The task is to find, among 10 crystals of space group P6_3mc, a crystal with a minimum direct gap of 2.18 eV, within 0.04 eV. We calculate the minimum direct gap for one candidate after another, with G0W0@PBE in VASP. The crystal structures used here had been relaxed beforehand with PBE+D3(BJ). The following table shows the mean atomic mass for all candidates, taken as known.

```
candidate	mean atomic mass (u)
BiTeF	118.53
Ga2SeS	62.62
HgPbTeSe	153.59
In2SeS	85.17
SnO2	50.24
MoTeSe	100.84
WSeS	98.29
GaN	41.87
BiTeCl	124.01
WTeSe	130.14
```

Among crystals of space group P6_3mc, a higher mean atomic mass has mostly gone together with a smaller minimum direct gap in earlier results. This helps us decide which candidate to try next.

We begin with BiTeF, which gives 1.80 eV. This is too low, so we turn to a crystal with a lower mean atomic mass: WSeS, whose mean atomic mass is 98.29 u. It gives 2.18 eV. This crystal is the one we were looking for, so the search ends here.